The runs below search for the biaxial strain in the (001) plane that gives Si4GeSn3 (P2) a density of 4.62 g/cm³, allowing 0.01 g/cm³ either way. They were done with GFN1-xTB in tblite 0.8.0. The data set contains runs for -3, -2, -1 and 0 %, and for no other settings.

Starting at 0 %, the calculation gives 4.53 g/cm³. We know that stretching a crystal usually lowers its density. With the value so far too low, the next run is placed at -2 %. It gives 4.62 g/cm³. This is within the tolerance, and the search ends after two runs.